# Density of Sc4AlN5 (R-3m) as a function of biaxial strain in the (0001) plane

The runs below seek the biaxial strain in the (0001) plane at which Sc4AlN5 (R-3m) has a density of 4.398 g/cm³, within 0.010 g/cm³. All of them were carried out with PBE in Quantum ESPRESSO. The settings available for runs are -3.6, -2.4, -1.2 and 0 %, and each run uses exactly one of them.

At 0 %, the starting point, the calculation yields 4.229 g/cm³.

The result up to here was too low. Given that stretching a crystal usually lowers its density, the appropriate next setting was −1.2 %, and it gave 4.313 g/cm³.

From a straight line through the previous two points, the target should lie at about −2.4 %. The run at −2.4 %, the closest setting available, returns 4.398 g/cm³.

That result lies close enough to the target of 4.398 g/cm³, and no further runs were needed.